Finding the biaxial strain in the (001) plane at which PbF4 (I4/mmm) reaches a given density

Using UPET and PET-OMat-S+D3(BJ), we sought the biaxial strain in the (001) plane at which the density of PbF4 (I4/mmm) comes to 6.034 g/cm³, with a tolerance of 0.007 g/cm³. No setting other than 0, +0.5, +1 and +1.5 % can be run.

The run at 0 % comes first and gives 6.125 g/cm³.
With the value too high and given that stretching a crystal usually lowers its density, the search continues at +1 %: 6.030 g/cm³.
The result is within tolerance, which ends the search after two runs.